The target is a mean nearest-neighbour distance of 2.760 Å for BaO (NiAs type). A deviation of up to 0.001 Å is acceptable. We change the strain along [1-100] under uniaxial stress and calculate with rigid-ion Morse in LAMMPS. Keep in mind that only a few settings are available. They are -2.4, -1.6, -0.8 and 0 %.

First we try -2.4 %. We obtain 2.752 Å. The current value is too low. Here the physics helps, since stretching a crystal usually moves its atoms apart. The next setting is therefore -1.6 %. It gives 2.754 Å.

The last step went the right way. It did not go far enough. So we continue to -0.8 %, which gives 2.756 Å. We are getting closer. To reach the target, we go further, to 0 %. This yields 2.760 Å. This value lies within the tolerance. The search ends after four runs.